The task is to find the strain along the line at right angles to a shortest lattice vector under uniaxial stress at which BiSb5Te9 (single layer) has a mean nearest-neighbour distance of 3.0243 Å, within 0.0007 Å. Calculations with PET-OMat-S+D3(BJ), run in UPET 0.3.1, provide the answer. The available runs cover -2, -1, 0, +1 and +2 % and nothing in between.

We start at −1 % and obtain 3.0171 Å. So far the result is too low, and stretching a crystal usually moves its atoms apart. That points the search toward 0 %, where the value becomes 3.0215 Å. A linear estimate from the last two results points to about +0.6 %. We run the nearest available setting, +1 %, and get 3.0242 Å. This result falls inside the tolerance, and the search stops here.